Problem: which of the 10 crystals of space group P6_3mc has a band gap of 0.5 eV, to within 0.1 eV? The band gap is calculated with HSE06 in VASP 6.6.1, one candidate at a time. Structural relaxation had been carried out beforehand with PBEsol.

The table gives the known mean atomic mass of each candidate.

```
candidate  mean atomic mass (u)
TiGeO4                       31
Hg2TeS                      140
MgAuAs                       99
Mg2Pt3O8                     59
TiSi2C3                      23
NaSnN                        52
AlTlCO                       65
AlGaCO                       31
AlInCO                       42
Mg2Ni3O8                     27
```

Among crystals of space group P6_3mc, a higher mean atomic mass has mostly gone with a smaller band gap in earlier results, and we use this to choose.

The first candidate is MgAuAs. Its band gap comes out at 0.0 eV.

The value is too low. Moving to a lower mean atomic mass, AlTlCO (65 u) gives 0.5 eV.

This crystal therefore meets the requirement, which ends the search.